Which of 10 crystals that contain gallium has an effective hole mass of 3.75 mₑ, within 0.02 mₑ? The effective hole mass is calculated with SCAN in VASP 6.6.1, one candidate at a time.

The following values of minimum direct gap come from earlier calculations on the candidates.

| candidate | structure | minimum direct gap (eV) |
|---|---|---|
| GaN | wurtzite | 2.23 |
| AgGaS2 | I-42d | 1.45 |
| Al3GaSb4 | P-4m2 | 1.04 |
| Al2GaAs3 | I-4m2 | 1.62 |
| KGaF4 | I-4m2 | 6.09 |
| GaAl3N4 | Cm | 4.09 |
| Al3GaInP5 | R3m | 1.70 |
| Ga2BP3 | P3m1 | 1.22 |
| AlGa2In2P5 | R3m | 1.25 |
| Ga5SbAs2P2 | Imm2 | 0.66 |

For crystals that contain gallium, earlier results link the minimum direct gap to the effective hole mass: where the minimum direct gap is larger, the effective hole mass is mostly larger. The choice of candidates follows this. AgGaS2 comes first and gives an effective hole mass of 0.50 mₑ. The target lies above this value, so KGaF4, at a larger minimum direct gap of 6.09 eV, is calculated next: 3.74 mₑ. This is the crystal that was looked for, and the search ends.